The goal is to find, among 9 crystals that contain oxygen, one with a formation energy of -3.228 eV/atom to within 0.090 eV/atom. We compute the formation energy candidate by candidate, using LDA in CP2K 2026.2.

Earlier calculations have the volume per atom for all the candidates, listed below.

| candidate | structure | volume per atom (Å³) |
|---|---|---|
| BiOF | P4/nmm | 14.13 |
| ZrO2 | P4_2/nmc | 10.77 |
| KScTi2O6 | Amm2 | 11.28 |
| ZrSn2Pb3O9 | Amm2 | 13.59 |
| Mg2Cd3O5 | Cm | 14.04 |
| CaZnSnO3 | P4mm | 14.75 |
| Bi2SeO2 | I4/mmm | 18.14 |
| In4PClO4 | C2/m | 17.46 |
| TiO2 | rutile | 10.06 |

Because earlier results for crystals that contain oxygen show a larger volume per atom mostly paired with a higher formation energy, the volume per atom guides which candidate to try.

The search opens with ZrSn2Pb3O9, with a formation energy of -1.954 eV/atom. That is too high, so a crystal with a smaller volume per atom comes next: ZrO2, with a volume per atom of 10.77 Å³. It gives -3.824 eV/atom. From a straight line through the last two results, we'd want a volume per atom around 11.67 Å³. That points to KScTi2O6 (11.28 Å³), with a result of -3.257 eV/atom. So this is the crystal we were looking for.